### Share of Sn replaced by Ge and the density of states near the Fermi level of BaSn3 (P6_3/mmc)

Calculations with PBE in SIESTA show at which share of Sn replaced by Ge the density of states near the Fermi level of BaSn3 (P6_3/mmc) comes to 0.34 states/eV per atom, within 0.01 states/eV per atom. The geometries come from an earlier relaxation with LDA. The available settings are 0, 16.7, 66.7, 83.3 and 100 %. No others can be used.

First, a run at 16.7 %. It gives 0.42 states/eV per atom.

The result exceeds the target. We need a second point to find the direction. At 66.7 % we get 0.34 states/eV per atom. The result lies within the tolerance. No further runs are needed.